# Search among crystals that contain niobium for a given density of states near the Fermi level

Which of the 15 crystals that contain niobium has a density of states near the Fermi level of 0.913 states/eV per atom, within 0.020 states/eV per atom, is found by calculating candidates in turn with r2SCAN in VASP 6.6.1. Previous calculations provide the mean nearest-neighbour distance of all candidates. They are collected in the following table.

| candidate | mean nearest-neighbour distance (Å) |
|---|---|
| Zr3HfNbN5 (Imm2) | 2.2464 |
| NbW (CsCl type) | 2.7971 |
| TaNb4C5 (P-6m2) | 2.2695 |
| ZrNbN2 (P4/nmm) | 2.1957 |
| HfNbCN (P-6m2) | 2.1603 |
| NbMo2CN2 (I4mm) | 2.0885 |
| Ta2NbW3 (Cmmm) | 2.7804 |
| ZrTi2Nb2N5 (R3m) | 2.1745 |
| Hf2Nb2CN3 (P4mm) | 2.1814 |
| NbVSi2 (R-3m) | 2.4697 |
| ZrNbCN (R3m) | 2.2490 |
| ZrTiNb2N4 (R3m) | 2.1888 |
| NbMoC2 (Pmm2) | 2.2120 |
| Nb4W5 (P-3m1) | 2.7478 |
| NbRe3 (Cmmm) | 2.6887 |

Earlier results for crystals that contain niobium show that those with a larger mean nearest-neighbour distance mostly have a higher density of states near the Fermi level. This guides the choice of the next candidate.

NbVSi2 is calculated first and gives 0.779 states/eV per atom. Since the value is below the target, we move to a larger mean nearest-neighbour distance and take NbRe3, whose mean nearest-neighbour distance is 2.6887 Å. The result is 0.907 states/eV per atom. The result is within the tolerance, so this is the crystal that was looked for.